Among 8 crystals that contain selenium, we searched for one with a formation energy of -0.7500 eV/atom to within 0.0300 eV/atom. Each candidate was calculated in turn with r2SCAN+D3(BJ) as implemented in VASP. The table below lists the volume per atom of each candidate, taken from earlier calculations.

```
candidate	volume per atom (Å³)
Ga4TeSe3 (Cm)	26.03
Al4Ga2In2Te3Se5 (Pm)	28.31
In4TeSe2S (P3m1)	30.30
TiSe2 (P6_3/mmc)	22.14
ZrPt2Te3Se3 (Cm)	25.21
Sb2TeSe2 (R-3m)	28.77
Sb4TeSe5 (Cm)	28.05
TaNbW2Se4S4 (Pm)	20.02
```

The search is guided by a trend seen in earlier results for crystals that contain selenium. In these, a larger volume per atom is mostly accompanied by a higher formation energy.

1. Sb4TeSe5 was calculated first and gave a formation energy of -0.2558 eV/atom.
2. With the result above the target, we turned to TiSe2, whose volume per atom of 22.14 Å³ is smaller. It yielded -1.1677 eV/atom.
3. From the last two results, a linear estimate puts the target at a volume per atom of roughly 24.85 Å³. Among those left, ZrPt2Te3Se3 is nearest with 25.21 Å³. It yielded -0.6908 eV/atom.

The search ended without a match. Given the results so far and the rule that guided the search, the wanted crystal should have a volume per atom between 22.14 Å³ and 25.21 Å³. None of the untried candidates falls within this interval. The closest result was that of ZrPt2Te3Se3, at -0.6908 eV/atom.